This search looks among 10 crystals of four elements for one whose volume per atom equals 22.30 Å³, within 0.60 Å³. Candidates are calculated one after the other with PET-OMat-S in UPET. Each candidate's mean atomic mass is already known. The table below lists these values.

| candidate | structure | mean atomic mass (u) |
|---|---|---|
| TaFeS2O2 | P2/m | 55.5 |
| Sc2GaInN4 | P3m1 | 41.3 |
| GaInBN3 | P3m1 | 39.6 |
| Ga2InSb2P | I-4m2 | 88.1 |
| NaLiIn2Se4 | C222_1 | 71.9 |
| Ti2Al3RhRu4 | P4mm | 68.4 |
| SiGe3PbC5 | R3m | 51.3 |
| SrMnAuAs2 | I-4m2 | 97.9 |
| LiH2BrO | Cmcm | 21.0 |
| Ni3Pd3Si2Ge | P-6 | 69.3 |

The choice of candidates is guided by earlier results for crystals of four elements: there, a higher mean atomic mass mostly comes with a larger volume per atom.

The search begins with Ti2Al3RhRu4, which gives 14.02 Å³. The last result falls short of the target, so SrMnAuAs2 is calculated next, with a higher mean atomic mass of 97.9 u. It gives 22.22 Å³. That meets the target of 22.30 Å³ within the tolerance, and the search stops after two runs.